**Dependence of the minimum direct gap of Ca2ZnN2 (I4/mmm) on biaxial strain in the (001) plane**

For Ca2ZnN2 (I4/mmm), the biaxial strain in the (001) plane is sought at which the minimum direct gap comes to 1.048 eV, with a tolerance of 0.005 eV. The runs are PBEsol calculations performed in VASP. The set of settings at which runs are possible is limited to -0.8, 0, +0.8 and +1.6 %.

Starting at 0 %, the calculation returns 1.009 eV. As the result is too low and its dependence on the setting is not yet known, a second run follows at +1.6 %, which yields 1.062 eV.

The results at 0 % and +1.6 % lie on opposite sides of the target. At +0.8 %, between these two settings, the value is 1.037 eV. The available settings do not include one that reaches 1.048 eV within the tolerance. The results for the neighbouring settings +0.8 % and +1.6 % lie on either side of it, with +0.8 % the closer at 1.037 eV. Linear interpolation between these results gives about +1.15 %.